Searching among crystals of four elements for a given formation energy

Worked exercise: from a list of 14 crystals of four elements, identify one with a formation energy of -0.3337 eV/atom, give or take 0.0800 eV/atom. The calculations use MACE-MPA-0 in MACE and are done one by one. The following table lists the mean nearest-neighbour distance of the candidates, as found in earlier calculations.

<table>
<tr><th>candidate</th><th>mean nearest-neighbour distance (Å)</th></tr>
<tr><td>HfCd2SnO6 (R3)</td><td>2.106</td></tr>
<tr><td>CaCdAsI (P-6m2)</td><td>2.940</td></tr>
<tr><td>GaCd4AgO6 (P2/m)</td><td>2.232</td></tr>
<tr><td>AlGa7P6N2 (R3m)</td><td>2.222</td></tr>
<tr><td>GaIn3Sb3P (Cm)</td><td>2.679</td></tr>
<tr><td>ZrHfNbN3 (I4mm)</td><td>2.227</td></tr>
<tr><td>IrRuSiGe (P4mm)</td><td>2.551</td></tr>
<tr><td>KVCu3S4 (P-43m)</td><td>2.334</td></tr>
<tr><td>YZrCo6B4 (P6/mmm)</td><td>2.189</td></tr>
<tr><td>ScInAg2O4 (P-3m1)</td><td>2.134</td></tr>
<tr><td>CuHgTeS (P-4m2)</td><td>2.479</td></tr>
<tr><td>Hf2CoPt3Si4 (C222)</td><td>2.440</td></tr>
<tr><td>Ca3VAs2C (P-6m2)</td><td>2.587</td></tr>
<tr><td>TiSi2SnO8 (Cmmm)</td><td>1.839</td></tr>
</table>

For crystals of four elements, earlier results indicate that the formation energy is mostly higher where the mean nearest-neighbour distance is larger. We let this steer the search. We begin with Hf2CoPt3Si4, and its formation energy is found to be -0.7830 eV/atom. The result is below the target. The next candidate should have a larger mean nearest-neighbour distance, and IrRuSiGe, at 2.551 Å, gives -0.3182 eV/atom. So this is the crystal we were seeking, and no further candidates need be examined.